# Screening crystals of space group Pmn2_1 for a given formation energy

Using PBE in the unnamed plane-wave code, calculate the formation energy of 14 crystals of space group Pmn2_1 one by one until one comes to -2.203 eV/atom within 0.090 eV/atom. Table of mean nearest-neighbour distances for the candidates, taken from earlier calculations:

| candidate | mean nearest-neighbour distance (Å) |
|---|---|
| MoSiGe | 2.56 |
| SrSn2PbO6 | 2.18 |
| CoAgSnSb | 2.65 |
| TiVCo2Si2 | 2.36 |
| CaSO4 | 1.63 |
| VMnO4 | 1.89 |
| TiV2WO10 | 1.74 |
| LiAgCl2 | 2.44 |
| FeNiB2 | 1.97 |
| InCoAgSb | 2.63 |
| TiNiGe2 | 2.47 |
| PdPtGe2 | 2.51 |
| NiRu5 | 2.62 |
| GaAlSb2 | 2.69 |

Earlier results for crystals of space group Pmn2_1 show that those with a larger mean nearest-neighbour distance mostly have a higher formation energy. Used this to choose the next candidate.

Began with TiVCo2Si2 and got -0.703 eV/atom.

Since the last result is too high, tried CaSO4 (a smaller mean nearest-neighbour distance, 1.63 Å) and got -2.162 eV/atom.

Match found: this is the crystal that was looked for. Search closed.